Our question: which of 10 crystals that contain phosphorus has a net spin moment per atom of 2.32 μB, within 0.09 μB? We calculate the net spin moment per atom for one candidate at a time, with PBE+U in VASP 6.6.1.

Each candidate's volume per atom is known from earlier calculations. The table lists them.

| candidate | volume per atom (Å³) |
|---|---|
| Gd3Pd4As2P2 (Pmmm) | 19.2 |
| Gd3GaP3 (Pnma) | 23.0 |
| Gd3Ag2P4 (Pnnm) | 21.9 |
| MnWP2O8 (P2_1/m) | 12.9 |
| EuNi10P2 (P4/nmm) | 12.0 |
| LiFePO4 (Pnma) | 10.8 |
| K3GdP2O8 (P2_1/m) | 14.7 |
| GdCu10P4 (C2/m) | 14.0 |
| SrCr2P2O10 (Fddd) | 11.6 |
| MnFe3P4O16 (Pm) | 12.0 |

Among crystals that contain phosphorus, a larger volume per atom mostly goes with a larger net spin moment per atom. This guides our choice.

Our first calculation is for MnWP2O8. It gives 0.25 μB. Since the value is too low, a crystal with a larger volume per atom is chosen next. This is Gd3Ag2P4, with 21.9 Å³, and it gives 2.35 μB. That is our crystal. In total we made two runs.